Which pressure gives Fe2SiGe (P2_1) the wanted lattice parameter a

The target is a lattice parameter a of 4.5304 Å for Fe2SiGe (P2_1), with a tolerance of 0.0020 Å. The setting varied is pressure. Each run is a PBE calculation in VASP 6.6.1. The settings that can be computed are 0, 1.5, 3 and 4.5 GPa.

Starting at 0 GPa gives a value of 4.5657 Å. The last result was too high. The choice of the next setting follows from the fact that pressure usually shortens the lattice parameters. That setting is 1.5 GPa. It yields 4.5538 Å. The next setting comes from a straight line through the last two runs, which gives about 4.4 GPa. The nearest available choice is 4.5 GPa. The run there gives 4.5309 Å. This is within the tolerance of the target. The search ends.